We ask what share of Te replaced by Se brings the mean nearest-neighbour distance of BiSbTe3 (single layer) to 2.90 Å, allowing a deviation of 0.01 Å. The answer is sought through calculations with PBE in VASP 6.6.1. Only the settings 0, 16.7, 50, 83.3 and 100 % are open to calculation, which means that the value in question has to be located within this fixed set.

We begin at 83.3 %, where the calculation gives 2.84 Å. This is too low, and since a single run does not show which way to go, a second run is made at 50 %. It gives 2.90 Å. The value is within the tolerance, so the search stops at this point.